Calculations with r2SCAN in GPAW are used to identify which of 15 crystals that contain cadmium reaches a minimum direct gap of 1.778 eV, within 0.060 eV, by taking the candidates one at a time. Each candidate's formation energy is available from earlier calculations, and the table that follows sets these values side by side.

| candidate | structure | formation energy (eV/atom) |
|---|---|---|
| CdSe | NiAs type | -0.617 |
| Zn2CdSeS2 | I-4m2 | -0.880 |
| Cd6Te3Se2S | P3m1 | -0.640 |
| MgCdS2 | R-3m | -1.201 |
| Cd2SeS | Pmn2_1 | -0.784 |
| Mg2BeCd2HgS6 | Pm | -1.030 |
| Cd4CBr4 | I4/mmm | -0.288 |
| CdSe | P3_221 | -0.665 |
| ZnCdSe2 | P-4m2 | -0.789 |
| MgCd5S6 | Cm | -0.961 |
| CdPbSe2 | P-4m2 | -0.553 |
| ScAlCdTe2S2 | C2 | -1.070 |
| CsCdBr3 | P6_3/mmc | -1.616 |
| Mg3Zn3Cd2Se8 | Cmm2 | -1.048 |
| KCdHCO3 | P-6m2 | -1.320 |

For crystals that contain cadmium, earlier results suggest that the formation energy and the minimum direct gap tend to move in opposite directions: a higher formation energy mostly comes with a smaller minimum direct gap. This guides the choice of candidates.

The first candidate is Cd2SeS, and its minimum direct gap comes out as 1.158 eV.

Because the last value is too low, the next candidate should have a lower formation energy. Mg3Zn3Cd2Se8, at -1.048 eV/atom, is chosen and yields 2.062 eV.

A straight line through the last two results puts the target at a formation energy of about -0.965 eV/atom. Of the candidates left, MgCd5S6 comes nearest, at -0.961 eV/atom, and it gives 1.857 eV.

If the last two results are joined by a straight line, the target falls at a formation energy of about -0.927 eV/atom. The nearest candidate still available is Zn2CdSeS2, at -0.880 eV/atom, with a result of 1.802 eV.

Because this result meets the target of 1.778 eV within the tolerance, this crystal is the one the search was after.